Our goal is a crystal with an effective hole mass of 2.43 mₑ, within 0.08 mₑ, among 10 crystals that contain oxygen. With PBEsol in VASP, we calculate one candidate at a time until we find one. Earlier calculations already give the band gap for each candidate, as listed in the following table.

```
candidate    structure  band gap (eV)
LiNbZnO4        P4_122          2.874
Ta3NbO10          P4mm          1.254
Ti2SiPb3O9      P4/mmm          1.146
NaCNO              R3m          4.388
Ca3Sn2O7          Cmcm          2.533
Mg2ZnCdS3O          Pm          1.221
LiCu4BiO4           C2          0.826
ZrAl2PbO6         Imm2          2.299
HfSiGe2N4O2         P1          3.062
Yb2SO           P4/mmm          1.899
```

The choice of candidates is guided by earlier results for crystals that contain oxygen, in which a larger band gap mostly comes with a larger effective hole mass.

1. We start with Ca3Sn2O7, whose effective hole mass comes out as 1.65 mₑ.
2. Since we are below the target, the next candidate should have a larger band gap. We choose HfSiGe2N4O2, whose band gap is 3.062 eV, and get 3.61 mₑ.
3. A straight line through the last two results puts the target at a band gap of about 2.744 eV. Nearest remaining: LiNbZnO4 (2.874 eV), which gives 2.42 mₑ.

This matches the target of 2.43 mₑ, so the search stops after three runs.